Among 14 crystals that contain iridium, we look for a density of states near the Fermi level of 0.39 states/eV per atom, within 0.04 states/eV per atom, by computing one candidate at a time with MS2 in VASP. We relax all crystal structures with r2SCAN before these calculations. All candidates come with a known mean atomic mass, given in the following table.

| candidate | mean atomic mass (u) |
|---|---|
| IrSe2 (rutile) | 116.7 |
| TaIr2Mo5 (P-4m2) | 130.6 |
| IrRe3 (I4/mmm) | 187.7 |
| Ir2B3 (C2/m) | 83.4 |
| Al6Cu2Ir (P2/m) | 53.5 |
| IrS2 (rutile) | 85.4 |
| IrO2 (rutile) | 74.7 |
| NbIr2Mo5 (P-4m2) | 119.6 |
| TaCoIrRu (Pmmm) | 133.3 |
| Rh2Ir (Immm) | 132.7 |
| IrSi (Pnma) | 110.2 |
| Ir2W (Cmcm) | 189.4 |
| NiIrSi2 (Pmn2_1) | 76.8 |
| Ni2IrSi6 (I4/mmm) | 53.1 |

We select candidates using earlier results for crystals that contain iridium, in which a higher mean atomic mass mostly accompanies a higher density of states near the Fermi level. Our first calculation, for Ni2IrSi6, gives 0.16 states/eV per atom. The result lies below the target, which points to Ir2B3 with its higher mean atomic mass of 83.4 u. It yields 0.30 states/eV per atom. A straight line through the last two results puts the target at a mean atomic mass of about 102.9 u. Of the remaining candidates, IrSi comes closest (110.2 u) and gives 0.38 states/eV per atom. This makes it the crystal sought, and the search stops here.